The strain along [0001] under uniaxial stress needed for a set maximum zone-centre phonon frequency without LO shift of SiC (P6_3mc)

At which strain along [0001] under uniaxial stress does the maximum zone-centre phonon frequency without LO shift of SiC (P6_3mc) reach 897.9 cm⁻¹, within 1.0 cm⁻¹? Answered by PBEsol calculations in VASP. The settings are limited to -0.5, 0, +0.5 and +1 %.

Run 1, at 0 %, gives 905.6 cm⁻¹.

Too high, and the direction is not yet known, so a second run at -0.5 %: 912.9 cm⁻¹.

A straight line through the last two runs reaches the target near +0.53 %. The nearest available setting is +0.5 %, which gives 898.4 cm⁻¹.

This lies within tolerance. No further runs are needed.